Which pressure yields the wanted lattice parameter a in Si3Ge (P3m1)

The goal is the pressure at which Si3Ge (P3m1) has a lattice parameter a of 3.8141 Å, to within 0.0050 Å. Each run uses PBEsol in GPAW. The available settings are 0, 2, 4 and 8 GPa. No others can be computed.

At 8 GPa, the result is 3.7711 Å. Current value: too low. Because pressure usually shortens the lattice parameters, we move to 4 GPa. Result: 3.8169 Å. This is within the tolerance. The search ends. An interpolation between runs puts exactly 3.8141 Å at about 4.24 GPa.